This page records a search for the thickness of a film with (311) faces that gives Pd (fcc) a mean nearest-neighbour distance of 2.656 Å, within 0.001 Å. All runs were made with PBEsol in the unnamed code. Runs may be carried out at 3.5, 5.8, 8.2 and 10.5 Å, and at no other settings.

A starting run at 10.5 Å yields 2.685 Å. Too high a value was returned by the first run, made at an extreme setting. This left settings on a single side, of which 8.2 Å was taken next. It gave 2.673 Å. The value moved toward the target without reaching it. Going further, to 5.8 Å, gives 2.667 Å. The direction was right, but the step was too short. A run further on, at 3.5 Å, gives 2.656 Å. This result is accepted, as it falls within the tolerance of the target. The search required four runs.